Suppose we want a crystal with an elastic constant C11 of 141 GPa, give or take 7 GPa, among 11 crystals of space group P3m1 that contain copper. We calculate the elastic constant C11 of the candidates one by one with EAM, using LAMMPS 22 Jul 2025. Before starting, it helps to look at the volume per atom of the candidates, which earlier calculations have already provided.

```
candidate	volume per atom (Å³)
TiCuAg2	16.34
CoCu5Ag2	13.41
NiCu3Pt	13.04
CuAgPt	14.37
CoNiCu2	11.52
CoNiCu	11.26
Co2Ni2CuPd	11.96
NiCuMo	13.73
Co3NiCu8Ag4	13.29
CoCuPt	12.43
Ta2Cu3Ag	14.79
```

For crystals of space group P3m1 that contain copper, earlier results show that the volume per atom and the elastic constant C11 mostly move in opposite directions, so that a larger volume per atom goes with a lower elastic constant C11. We used this trend to pick the next candidate.

The first candidate is CoCuPt, and its elastic constant C11 comes out as 266 GPa. That is too high. The next candidate should have a larger volume per atom, so we choose Ta2Cu3Ag, with 14.79 Å³, and obtain 65 GPa. A linear estimate from the last two results points to a volume per atom of roughly 13.90 Å³. Among the crystals not yet calculated, NiCuMo is nearest at 13.73 Å³, and we obtain 119 GPa. The last two results define a straight line, which meets the target at a volume per atom of about 13.30 Å³. Of the remaining candidates, Co3NiCu8Ag4 with 13.29 Å³ is nearest to this, and it gives 164 GPa. A straight line through the last two results puts the target at a volume per atom of about 13.51 Å³. Of the candidates left, CoCu5Ag2 comes nearest, with 13.41 Å³, and it gives 154 GPa. After five runs, the search ends without a match. The results so far and the rule that guided the search indicate that the crystal we want should have a volume per atom between 13.41 Å³ and 13.73 Å³. None of the candidates left untried falls in that range, however. The closest result came from CoCu5Ag2, at 154 GPa.